The strain normal to the plane of GeSnTe2 (R3m) depends on the biaxial strain in the (0001) plane. We look for the setting that gives 1.026 %, within 0.200 %. Each run uses PBEsol in VASP. We restrict the search to the settings we can compute, which are -2, -1, +1 and +2 %.

The search starts at −2 %, with a result of 2.138 %.

Physics points the way here: a crystal that is stretched in a plane usually gets thinner across it. With the value too high, we pick +1 %. The result is −1.029 %.

A straight line through the last two runs reaches the target at about −0.9 %. The nearest available setting is −1 %. It gives 1.047 %.

This lies within the tolerance of the target, so the search ends.

For reference, the table collects all runs in order.

| strain (%) | normal strain (%) |
|---|---|
| −2 | 2.138 |
| 1 | −1.029 |
| −1 | 1.047 |